## Finding the biaxial strain in its plane that gives WMoO6 (single layer) a chosen minimum direct gap

The minimum direct gap of WMoO6 (single layer) should come to 2.770 eV, within 0.030 eV. The question is which biaxial strain in its plane achieves this. Runs with r2SCAN in VASP are used to find out. Only -2, -1, 0, +1 and +2 % can be used. Other settings are not available for runs.

First run: at 0 %, the value is 2.610 eV.

The result lies below the target. A second setting is needed to see the trend. At +2 %, the value is 2.901 eV.

A straight line through the last two runs reaches the target at about +1.1 %. The nearest available setting is +1 %. It gives 2.762 eV.

This is within the tolerance. The search ends.